The aim is to find the share of Mn replaced by V at which Mn2AlB2 (Cmmm) has a lattice parameter a of 2.968 Å to within 0.005 Å, using PBEsol in VASP 6.6.1. We can carry out calculations at 0, 25, 50, 75 and 100 %, and at no other settings.

The first run, at 0 %, gives 2.872 Å. Starting from an extreme setting gave a value below the target. That leaves only the settings on one side, and 25 % comes next, at 2.883 Å. Since the last step did not go far enough, we went on to 50 %. It gives 2.923 Å.

From the last two runs, a linear estimate gives roughly 78 %. The run at 75 %, the closest available, yields 2.956 Å. Right direction, not far enough: the run at 100 % yields 2.982 Å. No setting meets the tolerance. The target of 2.968 Å lies between the results for the neighbouring settings 75 % and 100 %, but neither is close enough. The closer is 75 %, at 2.956 Å. A straight line between the two results reaches the target at about 87 %.